**Which of the crystals that contain palladium reaches the wanted mean nearest-neighbour distance**

Which of 13 crystals that contain palladium has a mean nearest-neighbour distance of 2.5008 Å, within 0.0100 Å? The candidates were calculated one at a time with EAM in LAMMPS 22 Jul 2025 to answer this. For every candidate, the table below gives the mean atomic mass, which was known beforehand.

```
candidate    structure  mean atomic mass (u)
FeCo2Ni3Pd2         Pm                  70.3
NiCuAgPd            Cm                  84.1
Ni12PdPt2         C2/m                  80.1
CoNiPd2Pt2      P2_1/m                 120.1
FeCoPd            Imm2                  73.7
Co3Ni2Pd5         P3m1                  82.6
PdPt3           I4/mmm                 172.9
Fe4Ni2PdPt        Pmm2                  80.3
Fe3CoNi4Pd4       Pmm2                  73.9
AgAu2Pd3          Amm2                 136.8
Fe2Ag3Pd3         P4mm                  94.3
Co6NiPd         Pmn2_1                  64.8
Ni3Pd2            R-3m                  77.8
```

For crystals that contain palladium, previous results indicate that the mean nearest-neighbour distance is mostly larger when the mean atomic mass is higher, and the search made use of this.

The search begins with FeCoPd, which gives a mean nearest-neighbour distance of 2.5749 Å. Being too high, the result leads to Co6NiPd, a candidate with a lower mean atomic mass of 64.8 u. Its calculation gives 2.5052 Å. That matches 2.5008 Å within the tolerance, so this crystal is the one being looked for.